At which biaxial strain in the (0001) plane does the band gap of NaYSe2 (R-3m) reach 2.08 eV, within 0.01 eV? We answer this with r2SCAN calculations in GPAW. The geometries were taken from an earlier relaxation carried out with PBEsol. We can run calculations at -2.4, -1.6, -0.8 and 0 %, and at no other settings.

The first run, at 0 %, gives 2.24 eV. Next came -0.8 %, which gave 2.16 eV. It was chosen because the first run, made at the outermost setting, had produced a value that was too high, leaving only the settings on one side. From a linear estimate based on the last two runs, the target lies at about -1.60 %. Running at -1.6 %, the nearest available setting, yields 2.08 eV. This meets the tolerance, and the search ends here, having taken three runs in total.